Calculations with PBE in GPAW are used to search 12 crystals of four elements. The target is a density of 5.926 g/cm³, with a tolerance of 0.100 g/cm³. One candidate is calculated at a time.

Each candidate is listed with its mean atomic mass, which is known beforehand.

| candidate | mean atomic mass (u) |
|---|---|
| ScCuSeO (Pmm2) | 50.87 |
| Ba8Bi2AsP (Amm2) | 135.21 |
| Y2MgGeS6 (P-6m2) | 46.71 |
| Cu3AsP2Cl2 (Fmm2) | 49.80 |
| HfTiCo4Ge4 (Cmmm) | 75.26 |
| ZnBeTeSe (P3m1) | 70.24 |
| Si3GeSn2N8 (Pm) | 36.17 |
| Cd2HgSeS2 (Imm2) | 94.75 |
| Na3As2PH18 (P-3m1) | 11.16 |
| LiCrAsCl (P3m1) | 42.33 |
| Ge3SnTe3Se (Cm) | 99.80 |
| MgTi2CdO6 (R3) | 32.84 |

Earlier results suggest a rule that holds for crystals of four elements. Where the mean atomic mass is higher, the density is mostly higher as well. We follow this rule in choosing candidates.

The search starts with LiCrAsCl, which gives 3.889 g/cm³. This is too low. The next candidate should have a higher mean atomic mass. We take Cd2HgSeS2, with a mean atomic mass of 94.75 u. It gives 5.729 g/cm³. A straight line through the two latest results suggests a mean atomic mass of about 100.36 u. Since Ge3SnTe3Se lies nearest, at 99.80 u, it is calculated next. The value is 5.892 g/cm³. This crystal meets the requirement, and the search ends.